The maximum lasting d-shell moment of FeRh2S4 (C2/m) was to be brought to 0.772 μB, within 0.006 μB, by choosing the strain along [001] under uniaxial stress. Each run used PBEsol+DMFT in w2dynamics 1.1.5 on the bands of Quantum ESPRESSO 7.5. The calculations used structures relaxed beforehand with PBEsol. DMFT describes the paramagnet at 600 K. Runs were possible only at -1, 0, +1 and +2 %.

A first calculation at +2 % returned 0.901 μB.

Since the opening run sat at the edge of the available settings and came out too high, only one direction was left to search. +1 % followed and returned 0.858 μB.

A straight line through the last two runs reached the target at about -1.0 %. The nearest available setting, -1 %, gave 0.774 μB.

This was close enough to 0.772 μB to end the search. In total it took three runs.